### Finding the pressure that gives PbTe (rock salt) the wanted mean nearest-neighbour distance

The goal is a mean nearest-neighbour distance of 3.2427 Å for PbTe (rock salt), within 0.0020 Å. We change the pressure and calculate the mean nearest-neighbour distance with r2SCAN, using VASP 6.6.1. The available settings are 0, 0.5, 1 and 2 GPa. No other values can be used.

The first run is at 0 GPa. It gives 3.2680 Å.

The current value is too high. Because pressure usually brings the atoms closer together, the next setting is 0.5 GPa. This run gives 3.2555 Å.

A straight line through the last two points crosses the target near 1.01 GPa. The closest setting we can run is 1 GPa. It gives 3.2436 Å.

We are close enough to 3.2427 Å now, so we stop. In total we made three runs.